Finding the biaxial strain in the (11-20) plane that gives ZnSiN2 (R3m) a wanted density

Question: what biaxial strain in the (11-20) plane gives ZnSiN2 (R3m) a density of 4.54 g/cm³, within 0.02 g/cm³? Runs at several settings with PBE in CP2K answer it. The calculations are limited to 0, +1.5, +3 and +4.5 %, and no other settings are possible.

Starting at +3 %, the value comes out as 4.45 g/cm³.

So far the result is too low. From physics we know that stretching a crystal usually lowers its density. Following that, the next run is at 0 %, which gives 4.65 g/cm³.

Drawing a straight line through the last two points puts the target near +1.7 %. We run at +1.5 %, the closest setting, and get 4.55 g/cm³.

This is within the tolerance, so the search stops here.